## Locating a given band gap among crystals of space group P3m1 that contain selenium

The aim is to identify, among 11 crystals of space group P3m1 that contain selenium, a crystal whose band gap is 1.5 eV to within 0.1 eV. Candidates are calculated one after another with PBE0@PBE using GPAW. Prior to these calculations, all structures had been relaxed using PBE+D3(BJ).

For every candidate, the mean atomic mass is available in advance, as shown here.

| candidate | mean atomic mass (u) |
|---|---|
| In4SeS3 | 79.30 |
| Ga7InSe7S | 74.23 |
| Al4SeS3 | 35.38 |
| Ga4In4Se5S3 | 76.83 |
| Ga4SeS3 | 56.76 |
| W4SeS7 | 86.56 |
| ZrSeS | 67.42 |
| WMoSe2S2 | 83.64 |
| MoTeSe | 100.84 |
| WSeS | 98.29 |
| W4Se3S5 | 94.38 |

Earlier results for crystals of space group P3m1 that contain selenium show that those with a higher mean atomic mass mostly have a smaller band gap. This guides the choice of the next candidate.

Calculated first, W4SeS7 has a band gap of 1.9 eV. As the result exceeds the target, the next candidate should have a higher mean atomic mass. MoTeSe, with 100.84 u, yields 1.4 eV. The search therefore ends with this crystal, having required two runs in total.